This search went through 14 point defects in crystals that contain silicon to find one with a maximum gap near the Fermi level of 1.02 eV, within 0.10 eV, with the maximum gap near the Fermi level obtained for each candidate in turn from PBE calculations in the unnamed code.

We started from the distance to the site's neighbours of the candidates, which earlier calculations had already provided, as given below.

```
candidate  crystal structure                                                               defect  mean distance to neighbours (Å)
Si4SnC5                 P3m1                                           Sb-doped, cell of 70 atoms                             2.08
Si3Sn                  P-4m2  Ga-doped, +1.6% biaxial strain in the (001) plane, cell of 32 atoms                             2.48
Si3Ge3N8                Imm2                                           Ga-doped, cell of 28 atoms                             2.03
ZrHfSi2O8              I-4m2                                           Bi-doped, cell of 48 atoms                             2.33
TiSiC2                   R3m                                            P-doped, cell of 48 atoms                             2.34
ZrSi2N4                   Pm                                                              6.25% O                             1.65
SnSiO4                  Cmmm                                           Nb-doped, cell of 24 atoms                             2.04
Si3GeO8                 P2/m                                           Ga-doped, cell of 48 atoms                             1.95
Mg2SiSnO6                 R3                                           Al-doped, cell of 70 atoms                             1.94
SiGe                      P1                                           Sb-doped, cell of 48 atoms                             2.61
Si7Ge                  P-43m                                                               25% Ga                             2.40
SiC                   P6_3mc                                            P-doped, cell of 32 atoms                             2.18
Si3Ge2                  C2/m                                           Sb-doped, cell of 40 atoms                             2.64
SiGe3O8                 P2/m                                           In-doped, cell of 48 atoms                             2.10
```

Among point defects in crystals that contain silicon, earlier results indicated that the maximum gap near the Fermi level was mostly smaller where the distance to the site's neighbours was larger. The search was guided by this. The search began with Al-doped Mg2SiSnO6. Its maximum gap near the Fermi level was calculated as 3.42 eV. Since the value was too high, the next candidate had a larger distance to the site's neighbours. This was Ga-doped Si3Sn, with a distance to the site's neighbours of 2.48 Å, and it gave 0.36 eV. A linear estimate based on the last two results gave a distance to the site's neighbours of about 2.36 Å. P-doped TiSiC2, with 2.34 Å, came nearest of the candidates left and gave 0.47 eV. That was too low, so a crystal with a smaller distance to the site's neighbours came next: P-doped SiC, whose distance to the site's neighbours was 2.18 Å. It gave 0.97 eV. This crystal met the requirement, and no further candidates were checked.